Aim: a crystal among 10 films that contain carbon with an electron affinity of 3.1 eV, within 0.1 eV. Method: HSE06@PBE in GPAW 26.7.0, one candidate at a time. Before these calculations, I had relaxed the crystal structures with PBE.

From earlier calculations I already have the band gap for every candidate:

| candidate | crystal structure | film | band gap (eV) |
|---|---|---|---|
| K2PdC2(11-20) | P-3m1 | 10.4 Å | 2.1 |
| CaPbB4C4(100) | I422 | 5.4 Å | 1.2 |
| CsCSN(100) | – | 8 Å, S at the surface | 5.0 |
| SiC(110) | zinc blende | 6.2 Å, H-capped | 3.4 |
| SnC(110) | zinc blende | 5.4 Å, H-capped | 3.1 |
| SiPbC2(11-20) | P6_3mc | 6.8 Å | 0.9 |
| Cs2PdC2(11-20) | P-3m1 | 5.7 Å | 1.7 |
| SiGe2Sn3C6(010) | Cm | 15.3 Å | 1.2 |
| Si2SnC3(100) | Imm2 | 9.7 Å | 1.0 |
| Cs2TeC2SN2(100) | – | 8 Å, Te at the surface | 4.3 |

For films that contain carbon, earlier results show the band gap and the electron affinity mostly moving in opposite directions: a larger band gap, a smaller electron affinity. I choose the candidates with this in mind.

I start with SnC(110). Its electron affinity comes out as 2.1 eV. With the result below the target, I go to a smaller band gap and calculate K2PdC2(11-20) (2.1 eV). It gives 1.4 eV. For K2PdC2(11-20), the value went the wrong way, contrary to the rule of thumb, so the band gap does not decide everything. I go on. Since the result falls short of the target, I choose SiPbC2(11-20), with a smaller band gap of 0.9 eV. It yields 3.1 eV. This crystal is the one I was looking for, so the search ends here.